Finding the pressure that gives Mg4CdO5 (Immm) a target maximum zone-centre phonon frequency without LO shift

At which pressure does the maximum zone-centre phonon frequency without LO shift of Mg4CdO5 (Immm) reach 614.76 cm⁻¹, within 2.00 cm⁻¹? Calculations with PBEsol in VASP answer this. Calculations are available only at the following settings: 0, 2, 4 and 8 GPa.

We start at 0 GPa and obtain 607.25 cm⁻¹. The opening run took the outermost setting and fell short of the target. This leaves a single direction open. Moving to 2 GPa gives 615.69 cm⁻¹.

The search is complete, since the result now meets the target of 614.76 cm⁻¹ within the tolerance. It used two runs. Exactly 614.76 cm⁻¹ would follow at about 1.78 GPa, interpolated between the runs.